# Search over strain along [010] under uniaxial stress for the density of TaNbAsP (Cm)

For TaNbAsP (Cm), the strain along [010] under uniaxial stress giving a density of 9.402 g/cm³, within 0.007 g/cm³, was sought. The runs used r2SCAN in VASP. Runs were available for -2.4, -1.2, 0, +1.2 and +2.4 %, and only for these.

The search began at −1.2 %, which gave 9.512 g/cm³. It is known that stretching a crystal usually lowers its density. With the value too high, 0 % was chosen next and gave 9.472 g/cm³. The straight line through the last two points crossed the target at about +2.1 %. At +2.4 %, the nearest setting, the result was 9.401 g/cm³. The result lay within the tolerance of the target, so no further runs were made.